Matching a specified electron affinity among single layers

The question is which of 10 single layers has an electron affinity equal to 3.72 eV to within 0.06 eV. Candidates are calculated one after another with HSE06, using VASP 6.6.1. The geometries are those obtained from an earlier relaxation with PBEsol.

The candidates and their band gap, as obtained in earlier calculations:

```
candidate,band gap (eV)
ZrHf2S6,2.0
Bi6Te6Se2S,1.5
WMo2Se2S4,2.3
ZrPtSe4,0.7
Ge3Sn3Se8S4,1.0
ZrPtSn2S8,1.9
ZnCl2,6.3
GeSnSb4Se8,0.7
ZrTiSn2S8,1.7
SbAsI6,2.7
```

Among single layers, a larger band gap has mostly gone with a smaller electron affinity in earlier results. The next candidate is chosen on this basis. Starting with Bi6Te6Se2S, the calculation yields an electron affinity of 4.40 eV. To lower the result, SbAsI6 is chosen, whose band gap is larger (2.7 eV). Its value is 3.77 eV. The value lies within the tolerance around the target of 3.72 eV, so this crystal is the one sought.